Searching crystals that contain magnesium for a chosen band gap

Which of 15 crystals that contain magnesium has a band gap of 0.4 eV, within 0.1 eV? We calculate the band gap of one candidate at a time with PBEsol in SIESTA. The following table collects the mean nearest-neighbour distance of each candidate, as known from earlier calculations.

<table>
<tr><th>candidate</th><th>mean nearest-neighbour distance (Å)</th></tr>
<tr><td>MgZn4PbS6 (R3m)</td><td>2.3980</td></tr>
<tr><td>Mg3ZnO4 (I4/mmm)</td><td>2.1128</td></tr>
<tr><td>MgSiBi2 (P3m1)</td><td>2.7193</td></tr>
<tr><td>MgZnCdS3 (P3m1)</td><td>2.4084</td></tr>
<tr><td>Mg5CdO6 (P4/mmm)</td><td>2.1046</td></tr>
<tr><td>Li3Mg (P6_3/mmc)</td><td>3.0121</td></tr>
<tr><td>MgSiSb2 (Pna2_1)</td><td>2.6401</td></tr>
<tr><td>NaMgSb (P4/nmm)</td><td>2.9925</td></tr>
<tr><td>MgZn3Se2S2 (P3m1)</td><td>2.3759</td></tr>
<tr><td>MgPb2TeSe2 (Immm)</td><td>2.9451</td></tr>
<tr><td>MgIn2 (Cmmm)</td><td>3.0399</td></tr>
<tr><td>Mg3SbAs (Pmm2)</td><td>2.7403</td></tr>
<tr><td>Mg2SeS (Pmmn)</td><td>2.6292</td></tr>
<tr><td>RbMg2AsSe (I-4m2)</td><td>2.6857</td></tr>
<tr><td>Mg6AgSb (Amm2)</td><td>2.9769</td></tr>
</table>

Among crystals that contain magnesium, a larger mean nearest-neighbour distance mostly goes with a smaller band gap, according to earlier results. The search uses this to pick its next candidate.

The first candidate is Mg5CdO6, and its band gap comes out at 1.5 eV. That is too high, so we pick a crystal with a larger mean nearest-neighbour distance: Mg2SeS, with 2.6292 Å. It gives 1.9 eV. Against expectation, Mg2SeS takes the result further from the target. The mean nearest-neighbour distance clearly does not settle everything, and the search goes on. To bring the value down, we try Li3Mg, with a mean nearest-neighbour distance of 3.0121 Å, which is larger. It returns 0.0 eV. A straight line through the last two results puts the target at a mean nearest-neighbour distance of about 2.9315 Å. Of the remaining candidates, MgPb2TeSe2 comes nearest with 2.9451 Å, and it gives 0.2 eV. Too low. We turn to Mg3SbAs, whose mean nearest-neighbour distance is smaller at 2.7403 Å, and obtain 0.4 eV. The result meets the target of 0.4 eV, so this crystal is the answer.